### Setting the mean nearest-neighbour distance of In2CdSe4 (I-42m) by adjustment of the pressure

The question is at which pressure the mean nearest-neighbour distance of In2CdSe4 (I-42m) reaches 2.6157 Å, to within 0.0020 Å. Calculations with VASP 6.6.1 at the PBE level are used to answer it. Calculations are, however, available only at 0, 1.5, 3 and 4.5 GPa, so the answer must be drawn from these settings alone.

At 0 GPa, the calculation yields 2.6506 Å.

1.5 GPa is the setting taken next. The reasoning is straightforward: the value is at present too high, and pressure usually brings the atoms closer together. At 1.5 GPa the calculation gives 2.6321 Å.

On a linear estimate, the target should be met at approximately 2.8 GPa. The closest setting on offer is 3 GPa, and there the result is 2.6165 Å.

This falls within the tolerance, and the search concludes after three runs.